Candidates from 9 crystals of three elements are calculated one by one with AM05 in Quantum ESPRESSO until one has a density of 4.91 g/cm³ within 0.10 g/cm³. For all candidates, the mean atomic mass is known beforehand and listed below.

\begin{tabular}{lrr}
\hline
candidate & structure & mean atomic mass (u) \\
\hline
Zr2RuC & P6\_3/mmc & 73.9 \\
TiPdSi2 & Pmmm & 52.6 \\
Hg2TeSe & P4/mmm & 151.9 \\
BaAg2O2 & P-3m1 & 77.0 \\
YAlO3 & R32 & 32.8 \\
YScO3 & R32 & 36.4 \\
GaInAs2 & P-4m2 & 83.6 \\
CsGeBr3 & cubic perovskite & 89.1 \\
TiGeO4 & F-43m & 30.7 \\
\hline
\end{tabular}

The choice uses the trend found earlier for crystals of three elements: a higher mean atomic mass mostly comes with a higher density.

The first candidate, BaAg2O2, gives 7.59 g/cm³. A lower mean atomic mass should lower the result, so TiGeO4 (30.7 u) is calculated next, giving 2.25 g/cm³. A linear estimate from the last two results places the target at a mean atomic mass of about 53.8 u. The closest remaining candidate is TiPdSi2, at 52.6 u, which gives 6.35 g/cm³. A straight line through the last two results puts the target at a mean atomic mass of about 44.9 u. Of those left, YScO3 (36.4 u) comes nearest and gives 4.67 g/cm³. The search stopped without a match. A mean atomic mass between 36.4 u and 52.6 u would be expected from the results and the guiding rule, but no candidate left to try falls in that range. The value closest to it was 4.67 g/cm³, obtained for YScO3.